I wanted to know at which biaxial strain in the (100) plane the mean nearest-neighbour distance of W2Se3S (Cm) reaches 2.4563 Å, within 0.0020 Å. I answered this with calculations using r2SCAN+rVV10 in VASP 6.6.1. Calculations are possible at -3, -1.5, 0, +1.5 and +3 % only, and at no other setting.

My first run was at 0 %, and the result is 2.4660 Å. So far the value is too high. Since stretching a crystal usually moves its atoms apart, I moved to -3 %, which gives 2.4487 Å. Taking the last two runs and joining them by a straight line gives about -1.7 % for the target. Running -1.5 %, the closest available, gives 2.4569 Å. That result lies close enough to the target of 2.4563 Å, and the search stops after three runs.